Among 10 crystals of space group R-3, one with a minimum direct gap of 4.3 eV within 0.2 eV is sought. The calculations use PBEsol in FLEUR MaX-R8.1, one candidate at a time. These results rest on structures relaxed earlier with PBE.

The mean atomic mass is already known for each candidate and is listed below.

```
candidate,mean atomic mass (u)
Cr2S3,40.03
ZnSiO3,28.29
LiPF6,18.99
Li2TaNbO6,38.37
ZnGeO3,37.20
ZnSnO3,46.42
ScGaO3,32.54
Li8ZrO6,16.18
Ba2TaBiO6,76.06
Li8PbO6,23.91
```

Guiding the choice is a rule from earlier results for crystals of space group R-3: as mean atomic mass rises, minimum direct gap mostly falls.

1. For the first candidate, Ba2TaBiO6, the minimum direct gap comes out at 2.6 eV.
2. Too low. Next is ZnSnO3, whose mean atomic mass of 46.42 u is lower, with a result of 1.3 eV.
3. Against the rule of thumb, ZnSnO3 lands further from the target, which shows that mean atomic mass alone does not decide. The search continues. Since the result is too low, LiPF6 is chosen next for its lower mean atomic mass of 18.99 u, and it gives 7.6 eV.
4. Joining the last two results by a straight line gives a mean atomic mass of about 33.36 u. ScGaO3, with 32.54 u, is nearest among those left and yields 4.3 eV.

That matches 4.3 eV closely enough, so the search stops after four runs.